Which pressure gives ZrGeO4 (I4_1/a) a minimum direct gap of 4.12 eV, within 0.01 eV? To find out, we calculate the minimum direct gap with LDA in CP2K 2026.2 at several settings. The crystal structures used here had been relaxed beforehand with PBEsol. Only the settings 0, 5, 10 and 15 GPa are open to calculation, and no values in between can be tried.

We begin at 5 GPa and obtain 4.02 eV.

We are below the target, and one run cannot show the way. A second run, at 15 GPa, gives 4.20 eV.

The last two points, joined by a straight line, reach the target at about 10.6 GPa. At 10 GPa, the nearest setting, the result is 4.12 eV.

That is close enough to the target of 4.12 eV, so we stop.

The table below lists all runs described above, in the order in which they were carried out.

```
pressure (GPa)  minimum direct gap (eV)
5                                  4.02
15                                 4.20
10                                 4.12
```